Search among crystals of three elements for a given elastic constant C33

The task is to find which of 8 crystals of three elements has an elastic constant C33 of 97.78 GPa, within 10.00 GPa. The elastic constant C33 is calculated for one candidate at a time with PET-OMAD-S+D3(BJ) in UPET.

The candidates and their volume per atom, as obtained in earlier calculations, are as follows.

| candidate | structure | volume per atom (Å³) |
|---|---|---|
| Mg5Te3Se2 | I-4m2 | 29.17 |
| AlGa2P3 | P3m1 | 19.69 |
| AlGa2As3 | P3m1 | 22.09 |
| ZnCdTe2 | P3m1 | 29.89 |
| AlGa2Sb3 | P3m1 | 27.73 |
| ScGaN2 | R-3m | 10.05 |
| TiSiC2 | P3m1 | 11.36 |
| ZnGeN2 | R-3m | 9.26 |

The choice is guided by a trend seen in earlier results for crystals of three elements: where the volume per atom is larger, the elastic constant C33 is mostly lower.

For TiSiC2, the first candidate, the calculation gave 354.24 GPa. The value lies above the target. The next calculation was for AlGa2Sb3, which has a larger volume per atom (27.73 Å³), and the result was 102.02 GPa. The result matches the target of 97.78 GPa, so this is the crystal that was looked for. The search took two runs.